## Reaching a set density in Al4Te2SeS (P3m1) by adjusting the pressure

For Al4Te2SeS (P3m1), the pressure is varied until the density reaches 3.95 g/cm³ within 0.03 g/cm³. Each run is a PBE+D3(BJ) calculation in VASP. At present, the runs are limited to 0, 2, 4 and 8 GPa.

At 0 GPa, the starting run gives 3.71 g/cm³.

It is known that pressure raises the density. With the current value too low, the next setting is 4 GPa, and it gives 4.09 g/cm³.

A straight line through the last two runs reaches the target at about 2.5 GPa. The nearest available setting is 2 GPa, which gives 3.93 g/cm³.

That result is close enough to 3.95 g/cm³, and the search stops after three runs.